**The pressure required for a target volume per atom in NaYS2 (R-3m)**

A series of LDA calculations with SIESTA was used to identify the pressure at which the volume per atom of NaYS2 (R-3m) comes to 20.880 Å³, within 0.040 Å³. Calculations are available only at the following settings: 0, 0.5, 1 and 2 GPa.

The first run, at 0 GPa, gives 21.229 Å³. Because pressure lowers the volume per atom, a value that is too high indicates on which side the target lies. The next run was therefore made at 0.5 GPa and yielded 21.038 Å³. A linear estimate from the last two results places the target near 0.91 GPa. At the closest available setting, 1 GPa, we obtain 20.853 Å³. This agrees with the target of 20.880 Å³ within the tolerance, and the search ends after three runs.